Here's the question. We have 16 crystals of four elements. Which one has a formation energy of -1.91 eV/atom, within 0.10 eV/atom? We calculate the formation energy with r2SCAN in VASP, one candidate at a time. Each candidate has a known mean nearest-neighbour distance from earlier calculations. They are listed below.

```
candidate,mean nearest-neighbour distance (Å)
Zr2Ta4WC7 (Cm),2.215
MgZn2SeS2 (P3m1),2.381
Sr2TiRuO6 (I4/m),2.106
AlGaB2N4 (P3m1),1.648
Mg2BiSb3O12 (Cmm2),1.998
Li2NbVO6 (Fm-3m),2.031
Y6ScGaN8 (R-3m),2.372
ScAl2Ag3O6 (C2/m),1.983
Al3GaIn6P10 (C2),2.464
W2Mo2Si5Ge3 (Amm2),2.605
Pt2WSnS8 (C2/m),2.421
ZrHf2MoO8 (P-42m),2.052
SrGe2PbO6 (Fm-3m),2.072
Nb3VWC5 (R3m),2.182
CaTaNO2 (P4mm),2.025
Cs2TeBrF6 (Fm-3m),2.412
```

Earlier results on crystals of four elements tell us something. Mean nearest-neighbour distances and formation energies mostly rise together there. A larger mean nearest-neighbour distance points to a higher formation energy. That guides the search.

For ScAl2Ag3O6, the formation energy is -2.30 eV/atom. That's our starting point.

Too low. So next we want a larger mean nearest-neighbour distance. That's SrGe2PbO6, at 2.072 Å. It gives -2.00 eV/atom.

So this is the crystal we were looking for.